The question is at which pressure the minimum direct gap of In2O3 (Ia-3) reaches 1.178 eV, to within 0.020 eV. Calculations with GPAW 26.7.0 at the PBE level are used to answer it. Calculations are, however, available only at 0, 3, 6, 9 and 12 GPa, so the answer must be drawn from these settings alone.

The first run, at 0 GPa, gives 0.981 eV. 6 GPa is taken next, because the first run, made at the outermost setting, returned a value that was too low and so left only one direction open. The value at 6 GPa is 1.182 eV. The target of 1.178 eV is thereby met to within the tolerance, and the search stops here. The runs, interpolated, suggest that 1.178 eV itself corresponds to approximately 5.88 GPa.